I sought the pressure at which the lattice parameter b of C5F4 (P2_1/c) comes to 5.9703 Å with a tolerance of 0.0030 Å, running rVV10 calculations in the unnamed plane-wave code at several settings. Calculations are available only at the following settings: 0, 0.5, 1 and 1.5 GPa.

I started the search at 0 GPa, where the value comes out as 6.0396 Å. It is known that pressure usually shortens the lattice parameters. With the current value too high, this points me towards 1 GPa, where the result is 5.9871 Å. The straight line through the previous two results meets the target near 1.32 GPa. I chose 1.5 GPa as the closest setting and obtained 5.9705 Å. The result falls within the tolerance, and three runs were enough to reach it.